For FeSi (P2_13), the pressure is varied until the calculated lattice parameter a equals 4.385 Å within 0.003 Å. All runs use MACE-MPA-0 in MACE 0.3.16. Calculations are available only at the settings 0, 2, 4, 6 and 8 GPa.

Starting at 0 GPa, the calculation produces 4.413 Å.

At this stage the value was too high. It is known that pressure usually shortens the lattice parameters. The search therefore turned to 2 GPa, and the result was 4.398 Å.

A straight line through the last two runs reaches the target at about 3.7 GPa. The nearest available setting is 4 GPa, which gives 4.384 Å.

This meets the target of 4.385 Å within the tolerance, and the search concludes after three runs.

For reference, the runs described above are given below in the order in which they were made.

| pressure (GPa) | a (Å) |
|---|---|
| 0 | 4.413 |
| 2 | 4.398 |
| 4 | 4.384 |